# Selecting by maximum zone-centre phonon frequency without LO shift from a set of crystals of three elements

Among 11 crystals of three elements, one with a maximum zone-centre phonon frequency without LO shift of 809 cm⁻¹, within 20 cm⁻¹, is to be found. Candidates are calculated one by one with PBEsol in VASP 6.6.1.

Earlier calculations give the mean nearest-neighbour distance of each candidate, listed in the table below.

```
candidate	structure	mean nearest-neighbour distance (Å)
CeIrAs	P6_3/mmc	2.6701
FeCoPt2	Pmmm	2.6374
Li2AlRh	F-43m	2.5700
SrAlGa	P-6m2	2.8331
CdHg2S3	I-4m2	2.5383
YInN2	P-3m1	2.3724
HfTa2C3	I4/mmm	2.2278
Ga3InSb4	Amm2	2.6702
VSiC2	P3m1	1.9024
SrSnO3	R-3	2.1449
Cu2CN2	I4/mmm	1.5822
```

Earlier calculations on crystals of three elements show that the maximum zone-centre phonon frequency without LO shift mostly decreases as the mean nearest-neighbour distance increases. This rule, which we apply only to crystals of three elements, guides the choice. We start with Li2AlRh. The calculation gives 454 cm⁻¹. This is too low, so we turn to a crystal with a smaller mean nearest-neighbour distance: YInN2, with 2.3724 Å. It gives 577 cm⁻¹. The linear estimate from the last two results is a mean nearest-neighbour distance of about 1.9997 Å. We take VSiC2, whose mean nearest-neighbour distance of 1.9024 Å is nearest, and obtain 796 cm⁻¹. The result fits the target of 809 cm⁻¹, so this is the crystal we wanted. In all, the search took three runs.